Search over 15 crystals of two elements for a maximum zone-centre phonon frequency without LO shift of 564 cm⁻¹, within 30 cm⁻¹. One LDA calculation per candidate, run in Quantum ESPRESSO 7.5. The candidates and their mean nearest-neighbour distances, as found in earlier calculations, are as follows.

```
candidate,mean nearest-neighbour distance (Å)
MgO2 (Pa-3),1.67
AlN (zinc blende),1.88
TiC (rock salt),2.13
BeO (rock salt),1.79
Ta2O5 (Cmmm),1.92
PbF2 (fluorite),2.52
SiO2 (P3_121),1.61
Al2Ru (antifluorite),2.50
LaH2 (fluorite),2.41
HfO2 (P4_2/nmc),2.06
Fe2Ni (I4/mmm),2.41
CdS (wurtzite),2.50
AgBr (rock salt),2.79
ZrHg3 (Cu3Au type),3.06
ScSb (rock salt),2.87
```

Earlier results for crystals of two elements show that those with a larger mean nearest-neighbour distance mostly have a lower maximum zone-centre phonon frequency without LO shift. This guides the choice of the next candidate. The search starts at Fe2Ni, which gives a maximum zone-centre phonon frequency without LO shift of 317 cm⁻¹. Below target. Next is HfO2, with a smaller mean nearest-neighbour distance of 2.06 Å: 681 cm⁻¹. Linear estimate: target near mean nearest-neighbour distance 2.17 Å. TiC, at 2.13 Å, is closest among those left and gives 552 cm⁻¹. The search ends with TiC at 552 cm⁻¹. Target 564 cm⁻¹, three runs in total.